Search over biaxial strain in the (001) plane for a chosen minimum direct gap of ScGa3O6 (Cm)

The minimum direct gap of ScGa3O6 (Cm) was to be brought to 4.71 eV, within 0.03 eV, by choosing the biaxial strain in the (001) plane. Each run used mBJ in VASP. The crystal structures had been relaxed with PBEsol before these calculations. Runs were possible only at 0, +1, +2 and +3 %.

The search started at 0 %, which gave 4.95 eV. Since the opening run sat at the edge of the available settings and came out too high, only one direction was left to search. +1 % followed and returned 4.80 eV. A straight line through the two latest runs gave about +1.6 % for the target, so the next run was at +2 %, the closest available. It gave 4.64 eV. No available setting satisfied the tolerance. The two neighbouring runs, +1 % and +2 %, enclosed 4.71 eV between them. The nearer result belonged to +2 % (4.64 eV), and linear interpolation indicated about +1.6 %.